The question is which of 12 crystals of space group Pm-3m that contain arsenic has a volume per atom of 18.95 Å³, to within 0.40 Å³. The volume per atom is calculated for one candidate at a time with PET-OMAD-S in UPET 0.3.1. The mean atomic mass of every candidate is already known and is listed below.

| candidate | mean atomic mass (u) |
|---|---|
| La4AsP3 | 90 |
| Sc4As3P | 54 |
| LaSc3As4 | 72 |
| Y4Bi3As | 132 |
| La3ScAs4 | 95 |
| GaAl3As4 | 56 |
| In4As3N | 87 |
| Sc4AsP3 | 43 |
| In4AsN3 | 72 |
| Ga3AlAs4 | 67 |
| Sc4SbAs3 | 66 |
| Ge5As3 | 73 |

For crystals of space group Pm-3m that contain arsenic, earlier data show a larger volume per atom mostly accompanying a higher mean atomic mass. That trend informs which candidate comes next. We begin with In4As3N. Its volume per atom is calculated as 20.48 Å³. Since that is too high, Ge5As3 is run next for its lower mean atomic mass (73 u). It gives 19.06 Å³. That is the one. Two runs in all.